### Solving for biaxial strain in the (100) plane: the volume per atom of CoNiCuPt (Pmmm)

For CoNiCuPt (Pmmm), we search for the biaxial strain in the (100) plane at which the volume per atom equals 11.658 Å³ within 0.010 Å³. All runs use EAM in LAMMPS. The set of possible settings consists of -1.5, -0.75, 0, +0.75 and +1.5 % and nothing in between.

The search begins at -1.5 %, which gives 11.608 Å³.

The current result is too low. We use the fact that stretching a crystal usually gives it more volume and choose 0 % as the next setting. This run gives 11.710 Å³.

A straight line through the last two runs reaches the target at about -0.76 %. The nearest available setting, -0.75 %, gives 11.660 Å³.

We accept this result, since it falls within the tolerance around the target 11.658 Å³. The search ends after three runs.